Band gap of GeSnSe3S (P3m1) as a function of biaxial strain in the (0001) plane

Goal: the biaxial strain in the (0001) plane where GeSnSe3S (P3m1)'s band gap comes to 0.215 eV, within 0.007 eV. Calculations are done with r2SCAN+D3(BJ) in GPAW. Runs are possible only at -2.4, -1.6, -0.8 and 0 %.

Start at 0 %. The result is 0.343 eV. Run one used an end setting and came out too high. That leaves settings on one side only. Next is -1.6 %, which gives 0.259 eV. From the last two runs, a straight line puts the target at about -2.44 %. The nearest setting is -2.4 %. There we get 0.213 eV. The result is close enough to 0.215 eV. The search ends after three runs.